We want the thickness of a film with (10-10) faces at which CdS (wurtzite) has a minimum direct gap of 1.88 eV, within 0.03 eV. The calculations for this are done with LDA in VASP 6.6.1. A different method, r2SCAN, was used earlier to relax the crystal structures. One practical point before we go on: calculations can be done only at 3.6, 7.1, 10.7 and 14.3 Å.

We start at 7.1 Å and get 1.49 eV. That is too low, and one run alone does not tell us which way to go, so we make a second run at 10.7 Å. It gives 1.31 eV. That moved the value away from the target. So we turn around and try 3.6 Å, which gives 1.87 eV. Good, that lies within the tolerance of the target value. The search ends here.